Wanted is the strain along [0001] under uniaxial stress at which the maximum zone-centre phonon frequency without LO shift of MgZnO2 (P3m1) comes to 511 cm⁻¹, give or take 1 cm⁻¹. The answer comes from calculations with PBE in VASP. The available settings are limited to 0, +1.2, +2.4 and +3.6 %.

The search starts at +1.2 %. The result is 514 cm⁻¹. This is too high. One run does not show which way to go, so a second run follows at +3.6 %. It gives 507 cm⁻¹. The linear estimate from the last two runs is about +2.2 %. The next run uses the nearest available setting, +2.4 %, and gives 511 cm⁻¹. This is within the tolerance. The search ends.

All runs are listed below in the order they were made.

| strain (%) | max. phonon at Γ, no LO shift (cm⁻¹) |
|---|---|
| 1.2 | 514 |
| 3.6 | 507 |
| 2.4 | 511 |